A band gap of 1.231 eV, to within 0.090 eV, is wanted from among 8 crystals of two elements. The band gap is worked out in Elk 10.4.9 with PW91, one crystal at a time. Relaxation of the structures was done first, with r2SCAN. The mean atomic mass of each candidate is already known and is listed below.

```
candidate             mean atomic mass (u)
Ca2Pb (antifluorite)                    96
K2Te (antifluorite)                     69
SnPb (R-3m)                            163
BSb (zinc blende)                       66
Ag2Pb (antifluorite)                   141
SnPb (CsCl type)                       163
LiAg (CsCl type)                        57
SbF3 (Fm-3m)                            45
```

For crystals of two elements, earlier results link a higher mean atomic mass with a smaller band gap in most cases. That trend steers the choice of candidate.

The search starts with K2Te, whose band gap comes out at 2.192 eV.

Since the value is too high, Ag2Pb is chosen for its higher mean atomic mass of 141 u. Its result is 0.000 eV.

Linear estimate from the last two results: a mean atomic mass of about 101 u. The closest remaining candidate is Ca2Pb, at 96 u. It gives 0.677 eV.

The search ended without a match. The results so far and the rule guiding the search put the mean atomic mass of the wanted crystal between 69 u and 96 u. No untried candidate falls in that range. The closest result was that of Ca2Pb, at 0.677 eV.